The search covers 11 crystals that contain germanium. Its aim is a minimum direct gap of 3.2 eV, within 0.1 eV. Each step is one calculation with r2SCAN+rVV10 in VASP. The crystal structures had been relaxed beforehand with PBEsol.

The candidates and their known mean atomic masses are listed below.

```
candidate  structure  mean atomic mass (u)
ZnGeP2         I-42d                  50.0
Ti3GeO8         Immm                  28.7
Li8GeO6          R-3                  14.9
GeSn3O8         Cmmm                  46.4
GeSn3Te4         R3m                 117.4
ZrHf2GeO8       C2/m                  54.1
HfGeO4         P-4m2                  52.5
Cd2SiGeN4       P2_1                  47.7
SiGe5N8          I-4                  35.9
GeSnTeS          R3m                  87.8
BaGe2SnO7       Imma                  46.7
```

This search draws on earlier results for crystals that contain germanium. In those, the minimum direct gap was mostly smaller when the mean atomic mass was higher. The next candidate is chosen accordingly.

Candidate one is GeSn3O8. The calculated value is 1.5 eV. A result that is too low calls for a lower mean atomic mass. The candidate Li8GeO6 has 14.9 u. It yields 5.0 eV. If the last two results are joined by a straight line, the target corresponds to a mean atomic mass of roughly 31.1 u. Among those not yet calculated, Ti3GeO8 (28.7 u) is nearest, and the result is 1.9 eV. No match was found. For the wanted crystal, the mean atomic mass should lie between 14.9 u and 28.7 u. This follows from the results so far and from the rule that guided the search. No candidate left untried falls between these values. The result nearest to this range was that of Ti3GeO8, at 1.9 eV.